The question was at which biaxial strain in the (001) plane the volume per atom of Si3CO8 (C2) comes to 11.529 Å³, within 0.030 Å³. I answered it by calculations with PBEsol in the unnamed code. Runs are possible only at the following settings: -1.5, -0.75, 0, +0.75 and +1.5 %.

The first run, at +1.5 %, gave 12.039 Å³. It is known that stretching a crystal usually gives it more volume. As the value was too high, the next run used +0.75 %, and the result was 11.873 Å³. A linear estimate based on the last two runs gives about −0.80 %, so I took the nearest available setting, −0.75 %. It gave 11.547 Å³. As this is within the tolerance, no further runs were needed. The search took three runs in total.